Which of 9 films with (001) faces that contain iron has a net spin moment per atom of 1.7 μB, within 0.1 μB? Candidates are calculated one at a time with LDA using SIESTA 5.4.2. The structures used here come from an earlier relaxation with PBEsol.

Previously calculated values of the density of states near the Fermi level are shown below. Each row is one candidate.

| candidate | crystal structure | film | DOS within 0.2 eV of the Fermi level (states/eV per atom) |
|---|---|---|---|
| Fe2MoB4(001) | Immm | 6.3 Å | 0.699 |
| Fe2Si(001) | I4/mmm | 4.4 Å | 1.156 |
| FeB(001) | Pnma | 7.9 Å | 0.721 |
| FeCo(001) | Imma | 4.0 Å | 0.820 |
| FeCoMoB4(001) | – | 12 Å, Fe at the surface | 0.402 |
| MnGaFeAs(001) | P2_1 | 14.0 Å | 0.884 |
| FeCo2Pd2(001) | C2/m | 10.4 Å | 1.013 |
| MnFe2(001) | Fmmm | 17.9 Å | 1.271 |
| MnFe2Ni3(001) | P2/m | 12.2 Å | 1.199 |

Among films with (001) faces that contain iron, a higher density of states near the Fermi level usually goes with a larger net spin moment per atom. The search uses this to pick the next candidate.

The search starts with FeCoMoB4(001). The result is 0.2 μB. The result is below the target. The next candidate should have a higher density of states near the Fermi level. That is FeCo2Pd2(001), at 1.013 states/eV per atom, which gives 1.4 μB. A straight line through the last two results puts the target at a density of states near the Fermi level of about 1.166 states/eV per atom. Of the crystals left, Fe2Si(001) comes nearest, with 1.156 states/eV per atom. It gives 1.3 μB. This goes against the rule of thumb. Fe2Si(001) moved the result away from the target. Factors other than the density of states near the Fermi level play a part. Since the value is too low, a crystal with a higher density of states near the Fermi level is chosen next. This is MnFe2(001), with 1.271 states/eV per atom, and it gives 1.6 μB. The search is complete after four runs. This crystal meets the target.